# Selecting by median optical transition energy from a set of crystals of four elements

Problem: among 8 crystals of four elements, find one with a median optical transition energy within 0.100 eV of 6.619 eV. Method: HSE06, in VASP 6.6.1, calculating one candidate after another.

We start from known values. The band gap of each candidate has been calculated before, and the table shows the results.

| candidate | structure | band gap (eV) |
|---|---|---|
| ZrSnPb2O6 | P4/mmm | 3.586 |
| Sr2ZrSnO6 | P4/mmm | 4.360 |
| AlGaAu2Se4 | I-4 | 0.762 |
| MgPb2SeS2 | I4/mmm | 1.613 |
| CuSiPS | R3m | 1.039 |
| ZrGe2SnO6 | P4/mmm | 2.521 |
| CdCu2SiTe4 | Aem2 | 1.227 |
| Al2TeSeS | Cc | 3.452 |

Among crystals of four elements, a larger band gap mostly goes with a higher median optical transition energy, according to earlier results. This helps us choose the next candidate.

1. We start with CuSiPS. The calculation gives 5.819 eV.
2. This is too low, so we turn to a crystal with a larger band gap: MgPb2SeS2, with 1.613 eV. It gives 4.361 eV.
3. Here the guide fails, since MgPb2SeS2 moved away from the target. The band gap is only part of the story, so we keep searching. We are below the target, so we move to Al2TeSeS, with a larger band gap of 3.452 eV. Its result is 6.635 eV.

The result fits the target of 6.619 eV, so this is the crystal we wanted. In all, the search took three runs.